At what strain along [1-100] under uniaxial stress does the density of NbS (NiAs type) come to 6.832 g/cm³ within 0.008 g/cm³? I determined this with HSE06 calculations in the unnamed plane-wave code. The available runs cover -3, -1.5, 0, +1.5 and +3 % and nothing in between.

At 0 % the result is 6.801 g/cm³.
With the value too low, I used what is known from physics: stretching a crystal usually lowers its density. That pointed me to -3 %, and the run gave 6.878 g/cm³.
From a straight line through the last two runs I expect the target near -1.2 %, so I go to -1.5 %, the closest available. The result is 6.837 g/cm³.
That is close enough, so no further runs were needed.

Each run discussed in this entry appears in the following table, in the order it was made.

```json
[
  {"strain (%)": 0, "density (g/cm³)": 6.801},
  {"strain (%)": -3, "density (g/cm³)": 6.878},
  {"strain (%)": -1.5, "density (g/cm³)": 6.837}
]
```